Using PBEsol in the unnamed code, the biaxial strain in the (001) plane was adjusted from run to run to bring the Fermi velocity of LaSb (rock salt) to 4.918 ×10⁵ m/s, within 0.007 ×10⁵ m/s. The available settings are limited to -3, -2, -1 and 0 %.

The first run, at 0 %, gives 5.032 ×10⁵ m/s. The first run used a setting at one end of the available range, and its value was too high. Only settings on one side therefore remain, and the next is -1 %, which gives 4.967 ×10⁵ m/s. On a straight-line estimate the target falls at about -1.8 %, so the next run is at the nearest setting, -2 %. It gives 4.914 ×10⁵ m/s. The result at -2 %, 4.914 ×10⁵ m/s, is within tolerance. In total, three runs were needed.